Using PBE in VASP, we search for the biaxial strain in the (0001) plane at which the volume per atom of AlCuO2 (P6_3/mmc) equals 9.658 Å³ within 0.030 Å³. Calculations can be run at -3.6, -2.4, -1.2 and 0 % and at no other settings.

The first run, at -1.2 %, gives 10.054 Å³. The value so far is too high. Since stretching a crystal usually gives it more volume, the next run used -2.4 %, which gave 9.847 Å³. A linear estimate from the last two runs puts the target near -3.5 %. We run at -3.6 %, the closest available setting, and get 9.640 Å³. The target, 9.658 Å³, is met within tolerance. Search complete.